## Screening crystals that contain antimony for a target transverse speed of sound

Among 10 crystals that contain antimony, one with a transverse speed of sound of 3.27 km/s, within 0.08 km/s, is sought. The transverse speed of sound is obtained with PBEsol in Quantum ESPRESSO 7.5, one candidate per run. The candidates and their known mean atomic mass are as follows.

| candidate | structure | mean atomic mass (u) |
|---|---|---|
| ScSbO4 | Cmmm | 38 |
| Sr3SbN | Pm-3m | 80 |
| CuSbN2 | I-42d | 53 |
| YSc3Pt4Sb4 | P-43m | 124 |
| KZnSb | P4/nmm | 75 |
| Ga3InSb4 | P-43m | 101 |
| NiSb2O6 | P-31m | 44 |
| B2SbP | R3m | 44 |
| AlGaSbP | P3m1 | 62 |
| LiSbS2 | R-3m | 48 |

The candidates are crystals that contain antimony. For such crystals that contain antimony, earlier results link a higher mean atomic mass with a lower transverse speed of sound in most cases. The choice relies on this link.

AlGaSbP is calculated first and gives 2.94 km/s. To bring the value up, CuSbN2 is calculated next, with a lower mean atomic mass of 53 u. It yields 2.47 km/s. For CuSbN2, the result departs from the rule of thumb and moves away from the target. Factors besides mean atomic mass play a role here. The search proceeds. Since the value is below the target, a crystal with a lower mean atomic mass is chosen next. This is ScSbO4 (38 u), which gives 4.14 km/s. The value exceeds the target, so the search moves to a higher mean atomic mass. LiSbS2, at 48 u, gives 2.72 km/s. The value falls short of the target, so the search moves to a lower mean atomic mass. NiSb2O6, at 44 u, gives 3.22 km/s. The result matches the target of 3.27 km/s within the tolerance, so this crystal is the one sought.